Using PET-OMat-S in UPET, I searched for the strain along [001] under uniaxial stress at which Ga2In4As3P3 (Cm) has a volume per atom of 26.16 Å³, within 0.02 Å³. Keep in mind that calculations could only be done for -2, -1, 0, +1 and +2 %.

Starting at 0 %, the result is 25.99 Å³. The value so far is too low. Since stretching a crystal usually gives it more volume, the next setting to try is +2 %, which gave 26.17 Å³. With that, the target is met within tolerance and no further runs are needed. Between the runs, an interpolation puts exactly 26.16 Å³ at roughly +1.89 %.